Here the goal is a minimum direct gap of 3.427 eV for ZnS (wurtzite), to within 0.007 eV, by adjusting the strain along [11-20] under uniaxial stress. I did the calculations with HSE06@PBE in GPAW 26.7.0. The structures were relaxed beforehand with PBEsol, not with the method used for these values. My runs are limited to -3.6, -2.4, -1.2 and 0 %, with nothing in between.

I started at -3.6 % and got 3.321 eV.
A run at one limit of the range gave a value that is too low. The search can only move inward from there. Next comes -2.4 %, with a result of 3.380 eV.
The straight line through the last two results hits the target around -1.4 %. The closest setting is -1.2 %, and that gives 3.428 eV.
Since this is within the tolerance, I ended the search here.

If it helps, all the runs mentioned above are collected below, oldest first.

```
strain (%)  minimum direct gap (eV)
-3.6                          3.321
-2.4                          3.380
-1.2                          3.428
```